Setting the strain along [001] under uniaxial stress to match a wanted volume per atom for Mn2AlCo4Ge (P4/mmm)

The question here is at which strain along [001] under uniaxial stress the volume per atom of Mn2AlCo4Ge (P4/mmm) reaches 11.525 Å³, within 0.009 Å³. We answer it with r2SCAN calculations in VASP 6.6.1. Calculations are possible at -1.5, 0, +1.5 and +3 %, and at no other settings.

We start at 0 % and get 11.410 Å³. The current result is too low. It is known that stretching a crystal usually gives it more volume, so the search continues with +1.5 %. This gives 11.470 Å³.

Going by a straight line through the two latest results, the target should be at roughly +2.9 %. So we take +3 %, the nearest available, and obtain 11.527 Å³. The result falls within the tolerance, which completes the search.